We wish to determine the biaxial strain in the (0001) plane for which Al3In2P5 (R3m) has a strain normal to the plane of 0.5 %, allowing a tolerance of 0.1 %. Each trial is a calculation with PBEsol, carried out in VASP. The admissible settings for a run are -2, -1, +1 and +2 %. No other values can be treated.

We begin at −2 %, which yields 1.2 %. We know from physics that a crystal that is stretched in a plane usually gets thinner across it. With the present value too high, the appropriate next setting is −1 %, and the calculation there gives 0.6 %. This agrees with the target within the tolerance, and the search concludes.